# Finding a crystal with a given transverse speed of sound among crystals that contain fluorine

Suppose we want a crystal with a transverse speed of sound of 2.69 km/s, give or take 0.07 km/s, among 8 crystals that contain fluorine. We calculate the transverse speed of sound of the candidates one by one with PW91, using SIESTA. Here are the candidates with their mean atomic mass, which is known in advance.

```
candidate,mean atomic mass (u)
GaH2F (P4/mmm),22.7
RbF (rock salt),52.2
CsF (rock salt),76.0
CsRbZrF6 (P3m1),47.1
ScH2F (P4/mmm),16.5
LiZnAlF6 (P312),23.7
Cs2NaInF6 (Fm-3m),51.8
KF (rock salt),29.0
```

Our choice was guided by earlier results for crystals that contain fluorine, which show that those with a higher mean atomic mass mostly have a lower transverse speed of sound.

1. Our first choice is ScH2F, with a calculated transverse speed of sound of 3.92 km/s.
2. That is too high. The next candidate should have a higher mean atomic mass, so we choose CsRbZrF6, with 47.1 u, and obtain 1.76 km/s.
3. From a linear estimate based on the last two results, a mean atomic mass of about 33.9 u should reach the target. The best match left is KF, at 29.0 u, which gives 2.71 km/s.

This is the crystal we were looking for, so the search ends here after three runs.